Using AM05 in SIESTA, we calculate the band gap of 12 crystals of four elements one by one until one reaches 0.91 eV, within 0.10 eV. The crystal structures were relaxed beforehand with r2SCAN, a different method from the one used for the values here. For all candidates the mean atomic mass is known beforehand. The table below gives it.

| candidate | mean atomic mass (u) |
|---|---|
| NbAlSn2O6 (Amm2) | 45.3 |
| Ba2ZrTiO6 (Pmm2) | 51.0 |
| TaVCN (R-3m) | 64.5 |
| CdPbTeS (R3m) | 119.8 |
| La2AlBiO6 (P-6m2) | 61.0 |
| In3AgAs2Se2 (P-4m2) | 95.0 |
| BaHfN2O8 (P-3m1) | 39.3 |
| Zr4Ti4CdAg3 (I4mm) | 82.7 |
| Ti4PdPt3Si4 (P-43m) | 83.0 |
| Zr2HfSiC4 (P3m1) | 54.6 |
| GaIn5As2P4 (P1) | 76.5 |
| HfCoNiSi2 (Cccm) | 70.5 |

To choose among the candidates, we use what earlier results for crystals of four elements show: a higher mean atomic mass mostly comes with a smaller band gap.

The first candidate is NbAlSn2O6, with a band gap of 1.44 eV.

Because this is too high, we try Zr2HfSiC4, which has a higher mean atomic mass (54.6 u), and obtain 0.94 eV.

The search ends with this crystal, after two runs.